Search over biaxial strain in the (100) plane for a specified band gap of W2Mo2TeSe7 (Cm)

Target for this series: a band gap of 0.817 eV for W2Mo2TeSe7 (Cm), within 0.009 eV, by adjusting the biaxial strain in the (100) plane. Calculations are done with LDA in VASP. The structures used here are those obtained from a relaxation with r2SCAN+rVV10. Only the settings -0.75, 0, +0.75 and +1.5 % were available for the calculations.

Starting at 0 %, the calculation yielded 0.846 eV. As the value is too high and the direction is not yet known, a second point was calculated at +0.75 %. The result was 0.823 eV. This result falls within the accepted tolerance around the target of 0.817 eV. No further setting was tested.